Using GPAW 26.7.0 at the PBE level, we search for the strain along [11-20] under uniaxial stress that brings the band gap of ZnS (wurtzite) to 2.14 eV within 0.01 eV. Before the present calculations, each structure was relaxed with PBEsol. Within this study, simulations are restricted to -3.6, -2.4, -1.2 and 0 %.

The first run, at 0 %, gives 2.28 eV. Here the first setting, taken from one end of the range, gave too high a result. Consequently, the search moves to −1.2 %, which gives 2.25 eV.

Moving further in the same direction, we run at −3.6 % and obtain 2.14 eV. Agreement with the target of 2.14 eV is within the tolerance, which concludes the search after three runs.